The search covers 13 crystals that contain silicon, looking for a longitudinal speed of sound of 7.48 km/s with a tolerance of 0.10 km/s. Each candidate is calculated separately with SevenNet-0 in SevenNet.

For each candidate, the volume per atom is known from earlier calculations and appears in the following table.

| candidate | volume per atom (Å³) |
|---|---|
| TaSiC2 (P-4m2) | 12.28 |
| Zr3Co3SiGe2 (P-6) | 15.43 |
| Si2PbN4 (I-42d) | 12.21 |
| Ti2SiGeO8 (I-4) | 9.45 |
| K2SiF6 (Fm-3m) | 15.70 |
| Si5Ge6Sn (Pmm2) | 22.90 |
| Ni2Pt2SiGe3 (Pm) | 14.90 |
| ScInSi2O7 (C2/c) | 12.13 |
| Ca2FeMoSi2 (P-4m2) | 20.60 |
| Zr3NiSi4 (Pm) | 16.94 |
| Pt3IrSi3Ge (Pm) | 15.57 |
| Zr3PtSi4 (Pm) | 17.38 |
| Ti2Mo2SiC3 (P6_3/mmc) | 11.76 |

Within crystals that contain silicon, those with a larger volume per atom have mostly shown a lower longitudinal speed of sound in earlier results, and the selection follows this rule. The search opens with Ca2FeMoSi2, at 4.52 km/s. Since the result falls short of the target, the next choice is TaSiC2, whose volume per atom of 12.28 Å³ is smaller. It yields 5.30 km/s. This is too low, so a crystal with a smaller volume per atom is next: Ti2SiGeO8, with 9.45 Å³. It gives 7.45 km/s. This is the crystal sought, and the search ends.